**Finding the biaxial strain in the (10-10) plane at which SrAuBi (P6_3/mmc) reaches a target density**

To find the biaxial strain in the (10-10) plane that gives SrAuBi (P6_3/mmc) a density of 8.83 g/cm³ (within 0.01 g/cm³), I ran a series of SevenNet-l3i5 calculations in SevenNet. Only the following settings can be run: -1, -0.5, 0, +0.5 and +1 %.

The first calculation is at +1 % and yields 8.70 g/cm³. The value so far is too low. Since stretching a crystal usually lowers its density, the next setting to try is 0 %, which gives 8.79 g/cm³. From a straight line through the two most recent results, the target should be at about −0.44 %. The run at −0.5 %, as close as possible to that, gives 8.83 g/cm³. That counts as a match for the target, and the search is finished after three runs.